## Search over biaxial strain in the (001) plane for a target density in Al2CoNi (Pm)

Our aim was to locate the biaxial strain in the (001) plane at which Al2CoNi (Pm) has a density of 5.864 g/cm³, allowing a deviation of 0.010 g/cm³, and we did this through a series of PBEsol calculations in VASP 6.6.1. Only the settings -1.6, -0.8, 0, +0.8 and +1.6 % were available for runs, and no values between them have been computed.

The search opened with a run at +1.6 %, which gave 5.790 g/cm³. The value obtained so far was too low, and since stretching a crystal usually lowers its density, the search moved to +0.8 %, which gave 5.857 g/cm³. The target of 5.864 g/cm³ is therefore met at +0.8 %, where the value is 5.857 g/cm³, and two runs were needed to get there.